This section identifies which of 10 crystals of space group P3 that contain oxygen has a lattice parameter a of 5.2995 Å, within 0.0090 Å. The lattice parameter a is calculated for one candidate at a time with PET-OMAD-S in UPET 0.3.1. The table below lists the candidates together with their known mean atomic mass.

| candidate | mean atomic mass (u) |
|---|---|
| WSi2GeO8 | 36.7 |
| HfSi2GeO8 | 36.3 |
| Si2GeSnO8 | 31.3 |
| Si2GeCO8 | 22.4 |
| Si3GeO8 | 23.7 |
| TiSi2GeO8 | 25.4 |
| Si3SnO8 | 27.6 |
| ZrSi2GeO8 | 29.0 |
| BaNa2MgPNO8 | 27.2 |
| ZrSi3O8 | 25.3 |

Earlier results for crystals of space group P3 that contain oxygen show that those with a higher mean atomic mass mostly have a larger lattice parameter a. This trend guides the choice of candidates. Si2GeSnO8 is taken first and gives 5.1971 Å. Since the result is too low, HfSi2GeO8 is chosen next for its higher mean atomic mass (36.3 u). Its calculation yields 5.2976 Å. This crystal is therefore the one sought, and the search ends.